### Which pressure yields the wanted mean nearest-neighbour distance in Ba2TiSnO6 (P4/mmm)

At what pressure does the mean nearest-neighbour distance of Ba2TiSnO6 (P4/mmm) reach 2.153 Å, within 0.002 Å? Calculations with rigid-ion Morse in LAMMPS answer this. Only 0, 3, 6, 9 and 12 GPa are open to calculation.

We start at 6 GPa and get 2.148 Å. The result is too low, and pressure usually brings the atoms closer together. So 3 GPa is the next setting. It yields 2.160 Å. Result of the search: no setting fits. 2.153 Å sits between the values for the neighbours 3 GPa and 6 GPa, and both are too far off. The nearer is 6 GPa, at 2.148 Å. Joining the two results by a straight line gives about 4.8 GPa.